### On finding a specified bulk modulus among crystals that contain aluminium

The target is a bulk modulus of 195.14 GPa, with a tolerance of 7.00 GPa, and the candidates are 14 crystals that contain aluminium. Their bulk modulus is calculated individually with PBEsol in VASP.

Values of the formation energy are available for every candidate from prior calculations. They are given in the table.

```json
[
  {"candidate": "TiAl2Ru3", "structure": "P-3m1", "formation energy (eV/atom)": -0.7202},
  {"candidate": "TiAlCo2", "structure": "P4/mmm", "formation energy (eV/atom)": -0.5727},
  {"candidate": "Al6AsP5", "structure": "P3m1", "formation energy (eV/atom)": -0.5462},
  {"candidate": "Al3Rh2Ru", "structure": "P4/mmm", "formation energy (eV/atom)": -0.9715},
  {"candidate": "AlAgAs2P2", "structure": "C2", "formation energy (eV/atom)": -0.0804},
  {"candidate": "ScAl3Ni2", "structure": "P-3m1", "formation energy (eV/atom)": -0.5353},
  {"candidate": "Al2CuPt", "structure": "P-6m2", "formation energy (eV/atom)": -0.4402},
  {"candidate": "AlGa3P2N2", "structure": "Pm", "formation energy (eV/atom)": -0.4532},
  {"candidate": "Al5Ni", "structure": "I4/mcm", "formation energy (eV/atom)": -0.2541},
  {"candidate": "YAl", "structure": "CsCl type", "formation energy (eV/atom)": -0.4367},
  {"candidate": "Al2GaInSe6", "structure": "P1", "formation energy (eV/atom)": -0.6609},
  {"candidate": "Al2InN3", "structure": "I4/mmm", "formation energy (eV/atom)": -0.6746},
  {"candidate": "Al3InSb3As", "structure": "R3m", "formation energy (eV/atom)": -0.1426},
  {"candidate": "AlIn2P3", "structure": "P3m1", "formation energy (eV/atom)": -0.3036}
]
```

Earlier results for crystals that contain aluminium show that those with a higher formation energy mostly have a lower bulk modulus. This guides the choice of the next candidate. The first candidate is YAl, whose bulk modulus comes out as 67.80 GPa. The value lies below the target. Choosing a lower formation energy, the next candidate is Al3Rh2Ru at -0.9715 eV/atom, giving 215.01 GPa. The result exceeds the target. The next candidate is therefore TiAl2Ru3, whose formation energy is higher at -0.7202 eV/atom. Its result is 226.28 GPa. Against the expected tendency, TiAl2Ru3 lies further from the target than the previous candidate. The formation energy is thus not the only factor, and the search goes on. Being above the target, the result points to a crystal with a higher formation energy. For TiAlCo2, with -0.5727 eV/atom, the calculation gives 190.36 GPa. This crystal is therefore the one sought, and the search ends.